We want to find the pressure that brings the density of BaSi2 (P6/mmm) to 4.26 g/cm³, with a tolerance of 0.01 g/cm³, using PBE calculations in VASP. The setting cannot be varied freely here, because results can be obtained at 0, 0.5, 1, 1.5 and 2 GPa and at no other values.

At 0 GPa, the starting point, the result is 4.18 g/cm³. At this stage the value is too low. It is known that pressure raises the density, and so the setting 1 GPa should bring the value closer to the target. The run gives 4.30 g/cm³.

The straight line through the two latest runs meets the target at about 0.67 GPa. Taking the nearest available setting, 0.5 GPa, we find 4.23 g/cm³. No available setting meets the tolerance. The target of 4.26 g/cm³ lies between the results for the neighbouring settings 0.5 GPa and 1 GPa, but both miss it by too much. Of the two, 0.5 GPa comes closest, giving 4.23 g/cm³, and a straight-line interpolation between them places the target at about 0.71 GPa.